For Al3As2P (P3m1), we look for the pressure that brings the minimum direct gap to 3.853 eV, to within 0.010 eV, using PBE0 calculations in PySCF. The geometries come from an earlier relaxation with PBEsol. For this, the options are 0, 1, 2, 3 and 4 GPa, with nothing outside that list.

The search opens with a run at 0 GPa. The result is 3.665 eV. Run one used an extreme setting, and its value was too low. That leaves settings on one side only, and 2 GPa comes next, giving 3.793 eV. A linear estimate from the last two runs points to about 2.9 GPa. The closest setting we can use is 3 GPa, and it gives 3.848 eV. That falls within tolerance, which finishes the search in three runs.